A crystal with a wanted maximum gap near the Fermi level among platinum-doped crystals

Suppose a maximum gap near the Fermi level of 0.67 eV is required, within 0.08 eV. Which of 16 platinum-doped crystals provides it? We calculate candidates one at a time, using the unnamed plane-wave code with r2SCAN. Here are the candidates together with their distance to the site's neighbours, taken from earlier calculations.

```
candidate  crystal structure                      defect  mean distance to neighbours (Å)
LiNb3O8                 Cmcm  Pt-doped, cell of 48 atoms                           1.9745
Cu2O                   Pn-3m  Pt-doped, cell of 24 atoms                           2.0332
GaInCu2O4              P-3m1  Pt-doped, cell of 32 atoms                           1.9972
GaN              zinc blende  Pt-doped, cell of 54 atoms                           2.0998
PbTiO3                  P4mm  Pt-doped, cell of 30 atoms                           1.9966
BiFeO3                   R3c  Pt-doped, cell of 40 atoms                           2.0570
SiO2                P4_2/mnm  Pt-doped, cell of 48 atoms                           1.9431
LiNbO3                   R3c  Pt-doped, cell of 70 atoms                           2.3252
CuSbS2                  Pnma  Pt-doped, cell of 32 atoms                           2.4833
CdSiP2                 I-42d  Pt-doped, cell of 40 atoms                           2.3620
Si3N4                 P6_3/m  Pt-doped, cell of 42 atoms                           2.0007
Zr3Ni3Sb4              I-43d  Pt-doped, cell of 40 atoms                           2.7510
CuPN2                  I-42d  Pt-doped, cell of 32 atoms                           2.1867
VAg3Te4                P-43m  Pt-doped, cell of 32 atoms                           2.5989
ZnSnP2                 I-42d  Pt-doped, cell of 40 atoms                           2.3185
Ni2SiO4               spinel  Pt-doped, cell of 28 atoms                           2.2263
```

To guide the choice, we use a trend from earlier results for platinum-doped crystals: those with a larger distance to the site's neighbours mostly have a smaller maximum gap near the Fermi level.

Starting with Pt-doped BiFeO3, the calculation gives a maximum gap near the Fermi level of 1.15 eV. To bring the result down, the search picks a crystal with a larger distance to the site's neighbours: Pt-doped CuPN2 (2.1867 Å). It gives 0.95 eV. From a linear estimate, the target corresponds to a distance to the site's neighbours near 2.3683 Å. The closest remaining crystal is Pt-doped CdSiP2, at 2.3620 Å, and its result is 0.64 eV. That result matches the target of 0.67 eV, and the search stops after three runs.